The task is to find which of 10 crystals of space group I2_12_12_1 has a lattice parameter b of 5.56 Å, within 0.02 Å. The lattice parameter b is calculated for one candidate at a time with PBE in the unnamed code.

Known values of the mean atomic mass are available for all candidates and are given in the following table.

| candidate | mean atomic mass (u) |
|---|---|
| InCuPI | 84.1 |
| Al4AsP3 | 34.5 |
| ZnPbSbP | 106.3 |
| CdSnAsP | 84.3 |
| AlGaAsP | 50.7 |
| CoNi5CuPt | 76.4 |
| In4AsP3 | 78.4 |
| In2SbAs | 106.6 |
| AlGaSbAs | 73.3 |
| ZnSnSbP | 84.2 |

Among crystals of space group I2_12_12_1, a higher mean atomic mass has in earlier results mostly gone with a larger lattice parameter b, and the choice is made accordingly.

The search begins with AlGaAsP, which gives 5.62 Å.

This is above the target, so a crystal with a lower mean atomic mass is taken next: Al4AsP3, with a mean atomic mass of 34.5 u. It gives 5.56 Å.

The result agrees with the target of 5.56 Å within the tolerance, and this crystal is therefore the one that was sought.